I looked for the pressure at which the band gap of NaCoO2 (R-3m) hits 0.91 eV (tolerance 0.01 eV), using PBE in SIESTA 5.4.2. Runs are only available at 0, 5, 10, 15 and 20 GPa.

A first run at 20 GPa gives 0.95 eV. The value from the first run, at the edge of the available settings, is too high. That leaves one direction only, and 10 GPa gives 0.86 eV. A linear estimate from the last two runs points to about 15.6 GPa, so I ran the nearest setting, 15 GPa: 0.91 eV. That meets the target of 0.91 eV within the tolerance, so no further runs are needed.

The runs described above, in order:

| pressure (GPa) | band gap (eV) |
|---|---|
| 20 | 0.95 |
| 10 | 0.86 |
| 15 | 0.91 |